Among 11 crystals of space group P2/m, one is sought whose band gap lies within 0.1 eV of 1.4 eV. Candidates are calculated one after the other, using r2SCAN in GPAW 26.7.0. The crystal structures had been relaxed with PBEsol before these calculations.

The mean atomic mass of each candidate is already known and listed below.

| candidate | mean atomic mass (u) |
|---|---|
| Al2CuPt | 78.1 |
| Al2NiCu | 44.1 |
| GaInB2N4 | 32.8 |
| ScAlGaInN4 | 39.1 |
| Al2CoCu | 44.1 |
| CrMoC2S2 | 39.3 |
| Na3Co3GeO8 | 29.8 |
| FeRuS4 | 47.5 |
| ScAl2InN4 | 33.7 |
| Al2GaInN4 | 36.8 |
| AlInCu2O4 | 41.6 |

For crystals of space group P2/m, the band gap mostly falls as the mean atomic mass rises. Earlier results show this. The choice of the next candidate follows it.

Al2CuPt is calculated first. It gives 0.0 eV.

The result is below the target. The next candidate should have a lower mean atomic mass. FeRuS4, at 47.5 u, gives 1.0 eV.

By a straight line through the last two results, the target lies at a mean atomic mass of about 35.3 u. Among those not yet calculated, Al2GaInN4 is closest, with 36.8 u. Its result is 1.9 eV.

A linear estimate from the last two results gives a mean atomic mass of about 42.7 u. The closest remaining candidate is AlInCu2O4, at 41.6 u. The result is 1.4 eV.

The search ends with this crystal, after four runs. Its result is within the tolerance.